# Ba3ZnP2O (P4/mmm): reaching a target minimum direct gap by varying the pressure

Search for Ba3ZnP2O (P4/mmm): at what pressure is the minimum direct gap equal to 0.31 eV, within 0.01 eV? Each run is a PBEsol+U calculation in Quantum ESPRESSO. Before these calculations, all structures had been relaxed with HSE06. Runs are available only at 0, 1.5, 3 and 4.5 GPa.

The first run is at 0 GPa. It gives 0.45 eV.

The first run used the setting at the end of the range, and its value was too high. Only settings on one side remain. The next run uses 1.5 GPa and gives 0.37 eV.

By a straight line through the last two results, the target lies near 2.6 GPa. So the next run is at 3 GPa. It gives 0.30 eV.

That is close enough to 0.31 eV. Search done after three runs.